Question: for which shear strain between [010] and [001] is the mean nearest-neighbour distance of Al2NiPt (P4/mmm) equal to 2.539 Å, within 0.001 Å? I settle it with calculations at the r2SCAN level in VASP 6.6.1. I can only carry out calculations at 0, +1.12, +2.25 and +3.38 % and at no other setting.

Starting at +3.38 %, I get 2.510 Å. Starting from the extreme setting gave a value that is too low, so I move inward to +1.12 %. The result is 2.529 Å. The straight line through the last two runs crosses the target at about −0.1 %. I therefore calculate at 0 %, the nearest setting, which yields 2.539 Å. This is within the tolerance, so the search ends here after three runs.

The table below lists every run I made, in the order I made them.

| strain (%) | mean nearest-neighbour distance (Å) |
|---|---|
| 3.38 | 2.510 |
| 1.12 | 2.529 |
| 0 | 2.539 |